We have 9 crystals of space group P-6c2 that contain oxygen. We want one whose formation energy is -2.490 eV/atom, give or take 0.030 eV/atom. Candidates are calculated one by one with PBE+U in VASP.

The known values of mean atomic mass for the candidates are as follows.

```json
[
  {"candidate": "SrMnGe3O9", "mean atomic mass (u)": 36.0},
  {"candidate": "CsVGe3O9", "mean atomic mass (u)": 39.0},
  {"candidate": "RbNiP3O9", "mean atomic mass (u)": 27.2},
  {"candidate": "NaNiAs3O9", "mean atomic mass (u)": 32.2},
  {"candidate": "VTlGe3O9", "mean atomic mass (u)": 44.1},
  {"candidate": "RbMnAs3O9", "mean atomic mass (u)": 36.4},
  {"candidate": "RbCaV3O9", "mean atomic mass (u)": 30.2},
  {"candidate": "EuSi4O9", "mean atomic mass (u)": 29.2},
  {"candidate": "RbFeAs3O9", "mean atomic mass (u)": 36.4}
]
```

Earlier results for crystals of space group P-6c2 that contain oxygen show a pattern. Those with a higher mean atomic mass mostly have a higher formation energy. This guides our choice. Start with CsVGe3O9. The calculated formation energy is -2.163 eV/atom. Too high. The next candidate should have a lower mean atomic mass. We take SrMnGe3O9 (36.0 u), which gives -2.244 eV/atom. A lower mean atomic mass should bring the value down. So we try NaNiAs3O9, at 32.2 u. The result is -1.660 eV/atom. Against the rule of thumb, NaNiAs3O9 takes us further from the target. The mean atomic mass is clearly not the only factor. We keep going. A lower mean atomic mass should bring the value down. So we try RbNiP3O9, at 27.2 u. The result is -2.510 eV/atom. That matches -2.490 eV/atom. The search ends after four runs.